### Setting share of C replaced by B to reach a chosen distance to the site's neighbours in Nb2Si3C5 (Imm2)

At which share of C replaced by B does the distance to the site's neighbours of Nb2Si3C5 (Imm2) reach 2.045 Å, within 0.006 Å? This is determined here through PET-MAD-S 1.6 calculations in UPET. Calculations are available only at the following settings: 0, 4, 10 and 20 %.

The first run, at 10 %, gives 2.064 Å.

Being too high, the result calls for a second run to establish the direction. At 4 %, the value is 2.049 Å.

This meets the target within the tolerance. The search concludes after two runs.